The aim of this search is to find which of 15 crystals that contain magnesium has a lattice thermal conductivity at 300 K of 15 W/(m K), within 1 W/(m K). The lattice thermal conductivity at 300 K is calculated with PET-OMAD-S in UPET for one candidate at a time.

The following table collects the Debye temperature of every candidate, taken from earlier calculations.

| candidate | elastic Debye temperature (K) |
|---|---|
| MgZnAl4O8 (F-43m) | 788.9 |
| SrMg2As2 (P-3m1) | 342.0 |
| Mg2AlAgSe4 (I-42m) | 225.4 |
| CaMg3O4 (Pm-3m) | 832.8 |
| Mg2BeCd2Te5 (R3m) | 178.3 |
| Mg2GaIn3O8 (R-3m) | 457.1 |
| MgCdSeS (P3m1) | 214.2 |
| CaMgO2 (R-3m) | 717.8 |
| MgCd2Te3 (P3m1) | 156.9 |
| MgTe2 (Pa-3) | 227.1 |
| Mg2CdSeS2 (Cmc2_1) | 247.3 |
| Mg2Zn2TeS3 (P3m1) | 278.9 |
| MgHgTe2 (P3m1) | 140.0 |
| MgHg2S3 (I-4m2) | 187.4 |
| Mg2CdS3 (I-4m2) | 278.2 |

Earlier results suggest a useful rule for crystals that contain magnesium: where the Debye temperature is higher, the lattice thermal conductivity at 300 K is mostly higher as well. The search followed this rule in choosing candidates.

The first candidate is MgTe2, and its lattice thermal conductivity at 300 K comes out as 3 W/(m K). Since the result lies below the target, the next candidate should have a higher Debye temperature. This is MgZnAl4O8, with 788.9 K, and its calculation gives 23 W/(m K). Since the result lies above the target, the next candidate should have a lower Debye temperature. This is Mg2GaIn3O8, with 457.1 K, and its calculation gives 15 W/(m K). With this result the search is complete: this crystal is the one that was looked for, and it took three runs to find it.